# Search over biaxial strain in the (100) plane for a target density of Cs2CdPbBr6 (P4/mmm)

Goal: the biaxial strain in the (100) plane at which the density of Cs2CdPbBr6 (P4/mmm) reaches 4.48 g/cm³, within 0.02 g/cm³. Calculations use r2SCAN in VASP 6.6.1. Calculations can be done for -1.5, 0, +1.5 and +3 % and for no other settings.

The search starts at 0 %, which gives 4.63 g/cm³. The result is too high. From physics, stretching a crystal usually lowers its density. That points to +3 % as the next setting. +3 % gives 4.42 g/cm³. The last two points on a straight line give about +2.1 % for the target. The run goes to +1.5 %, the nearest option, and gives 4.52 g/cm³. The search ends without a match. Settings +1.5 % and +3 % bracket the target of 4.48 g/cm³. Neither is close enough. +1.5 % comes closest, with 4.52 g/cm³. Interpolating between the two gives about +2.1 %.